### Finding the pressure that gives Si7PbC8 (P3m1) a chosen density

We want to know at which pressure the density of Si7PbC8 (P3m1) comes to 4.96 g/cm³, allowing a deviation of 0.02 g/cm³. Calculations with LDA in VASP give the answer. You may choose only among 0, 4, 8, 12 and 16 GPa, since no other settings can be run.

As a starting point, we take 0 GPa. The result is 4.70 g/cm³.
To correct a value that is too low, we use the fact that pressure raises the density. This leads to 8 GPa, and the run gives 4.87 g/cm³.
A straight line through the last two runs reaches the target at about 12.2 GPa. The nearest available setting is 12 GPa, which gives 4.95 g/cm³.
This meets the tolerance, and the search finishes.

Here is an overview of all the runs, given in the same order as they were made.

```
pressure (GPa)  density (g/cm³)
0                          4.70
8                          4.87
12                         4.95
```